I looked for the shear strain between [11-20] and [0001] at which PtS2 (CdI2 type) has a band gap of 0.552 eV, allowing 0.008 eV either way, using optB86b-vdW in VASP 6.6.1. The crystal structures had been relaxed beforehand with HSE06+D3. Only the settings 0, +2.25, +4.5 and +6.75 % can be run, and no values in between.

The first run, at 0 %, gave 0.652 eV.

With the extreme setting of the first run giving too high a result, every remaining candidate lay on a single side of it. Of these, +2.25 % was tried next, and the calculation returned 0.605 eV.

The last two runs, joined by a straight line, suggest about +4.8 %. At +4.5 %, the nearest setting available, the result was 0.555 eV.

With this result the target is met within the tolerance, after three runs.